Among 14 crystals of 5 elements, one with a band gap of 3.77 eV, within 0.10 eV, was sought. Candidates were calculated one after another with RPBE, using VASP 6.6.1. All crystals were taken in structures that had already been relaxed with PBEsol.

Below, the already known mean atomic mass is listed for every candidate.

```
candidate                mean atomic mass (u)
TiSiGeSnO8 (Imm2)                       32.94
HfSiGeSnO8 (Imm2)                       43.83
CoPdIrRuSi8 (Pmm2)                      56.94
Zn2CdHgTe2Se2 (Pm)                     107.11
RbYb2TlSe2S2 (R3m)                     107.25
AlGa4SbAs2P2 (Cm)                       63.94
TiCoIrRuSi8 (Pmm2)                      52.06
Al3Ga2In4Sb3As6 (Cm)                    83.03
HfTi2Co3SiGe2 (Pm)                      69.37
CoNiIrRuSi8 (Pmm2)                      52.97
HfSiGe4Sn2O16 (P1)                      41.27
Y2ScAlIn4N8 (P3m1)                      51.32
Sc2AlGaSiO8 (Cm)                        26.36
Cs4NaLiSb2Cl12 (I4/mmm)                 61.52
```

The search was guided by a trend seen earlier for crystals of 5 elements: where the mean atomic mass was higher, the band gap was mostly smaller.

For the first candidate, Zn2CdHgTe2Se2, the result was 0.34 eV.

The value lay below the target, so HfSiGe4Sn2O16, with a lower mean atomic mass (41.27 u), followed. It gave 3.22 eV.

Drawing a straight line through the previous two results pointed to a mean atomic mass of about 28.70 u. Among those left, Sc2AlGaSiO8 (26.36 u) was closest. Its result was 3.72 eV.

The search ended here, since this was the crystal that had been sought.